**Maximum zone-centre phonon frequency without LO shift across crystals of two elements: finding a match to the target**

Out of 11 crystals of two elements, which one has a maximum zone-centre phonon frequency without LO shift of 241.5 cm⁻¹ within 20.0 cm⁻¹? Candidates are calculated one at a time with r2SCAN in the unnamed plane-wave code to answer this.

For each candidate, the mean nearest-neighbour distance is known from previous calculations and is shown below.

| candidate | structure | mean nearest-neighbour distance (Å) |
|---|---|---|
| Re2W3 | R-3m | 2.69 |
| MnPd | CsCl type | 2.69 |
| MnHg | CsCl type | 2.88 |
| NiCu2 | I4/mmm | 2.48 |
| ZrSe2 | I-42d | 2.54 |
| In2Cu | P4/mmm | 2.74 |
| CuSe | P4_2/mmc | 2.41 |
| ZrPb2 | Cmcm | 3.10 |
| TaB2 | P6/mmm | 2.00 |
| ZnO | P4_2/mnm | 1.94 |
| Lu2O3 | R-3c | 2.18 |

In earlier results for crystals of two elements, those with a larger mean nearest-neighbour distance have mostly had a lower maximum zone-centre phonon frequency without LO shift, and this guides the choice here.

For the first candidate, Re2W3, the calculated maximum zone-centre phonon frequency without LO shift is 184.6 cm⁻¹. Being too low, this calls for a candidate with a mean nearest-neighbour distance that is smaller. NiCu2, at 2.48 Å, gives 257.0 cm⁻¹. That does it: NiCu2 gives 257.0 cm⁻¹, found in two runs.